**LaNiSi (I4_1md): finding the right biaxial strain in the (001) plane for a target density**

What biaxial strain in the (001) plane puts the density of LaNiSi (I4_1md) at 6.33 g/cm³? Within 0.01 g/cm³ is good enough. We try settings one by one with PET-OMat-S in UPET. Runs are possible at -4.5, -3, -1.5 and 0 %. That's the full list.

At 0 %, the result is 6.13 g/cm³. That's our starting point.

Our value is too low. Because stretching a crystal usually lowers its density, the next step is -3 %. It gives 6.25 g/cm³.

The straight line through the last two results reaches the target near -5.0 %. So next is -4.5 %, the closest we have. That gives 6.33 g/cm³.

So the answer is -4.5 %, with 6.33 g/cm³. We needed three runs to get there.